This search looks for the biaxial strain in its plane at which the band gap of PtSnSe2S2 (single layer) comes to 0.994 eV, within 0.004 eV, using PBE in CP2K 2026.2. For this question, the workflow performs runs at 0, +1.5, +3 and +4.5 % and at no intermediate setting.

A first run at 0 % returns 0.881 eV. Because the first run already sits at an extreme setting and its value is too low, the search can only move in one direction. The next run takes +1.5 % and yields 0.950 eV.

A straight line through the two latest results meets the target near +2.5 %, so the next run uses +3 % and returns 0.984 eV. Continuing in the same direction, we run at +4.5 %, which returns 0.993 eV. This value falls within the tolerance, and the search concludes.